Which thickness of a film with (010) faces gives CaF2 (Pnma) an electron affinity of 0.94 eV, to within 0.02 eV? We find out by calculating with HSE06@PBE in GPAW 26.7.0. We take the crystal structures as relaxed beforehand with PBEsol, and compute everything here on top of them. The settings we can actually compute are 3.6, 5.3, 7.1 and 8.9 Å, and that is the full list.

Running first at 5.3 Å, we get 1.26 eV. That lands above the target. To see which way to go, we run a second time at 7.1 Å and get 1.01 eV. The last step helps but doesn't reach the target, so we continue to 8.9 Å. That gives 0.94 eV. We now hit 0.94 eV within the tolerance, which finishes the search after three runs.

This table collects the runs described above, in the order we did them.

\begin{tabular}{lr}
\hline
thickness (Å) & electron affinity (eV) \\
\hline
5.3 & 1.26 \\
7.1 & 1.01 \\
8.9 & 0.94 \\
\hline
\end{tabular}